# Among crystals that contain tin, one crystal with the wanted band gap

Calculations with LDA in GPAW are made for one candidate after another, to find which of 11 crystals that contain tin has a band gap of 1.823 eV within 0.100 eV. The structures used were those relaxed previously with r2SCAN, a separate method.

Each candidate's mean atomic mass is known beforehand and given in the table.

| candidate | mean atomic mass (u) |
|---|---|
| SrSnO3 (I4/mcm) | 50.9 |
| Si3Sn4Pb9 (P3m1) | 151.5 |
| Si3SnO8 (Cmmm) | 27.6 |
| BaSn5 (P6/mmm) | 121.8 |
| Hf2SiSnO8 (Pm) | 52.6 |
| Ni2Cu3Pd4Sn3 (P3m1) | 90.8 |
| SiSnPb2Sb4 (I-4) | 131.0 |
| SnO2 (Fd-3m) | 50.2 |
| SiGeSn2O8 (C2) | 38.8 |
| Si2GeSnO8 (P-1) | 31.3 |
| NbSnPb2O6 (P4/mmm) | 72.2 |

For crystals that contain tin, previous results indicate that the band gap is mostly smaller where the mean atomic mass is higher. Candidates are chosen accordingly.

The calculation for NbSnPb2O6, the first candidate, gives a band gap of 0.000 eV. As the value is below the target, Si3SnO8 is tried next, having a lower mean atomic mass (27.6 u). It yields 3.445 eV. A straight line through the last two results puts the target at a mean atomic mass of about 48.6 u. Of the candidates left, SnO2 comes nearest (50.2 u), and it gives 1.883 eV. This matches the target of 1.823 eV within the tolerance, so the search is complete.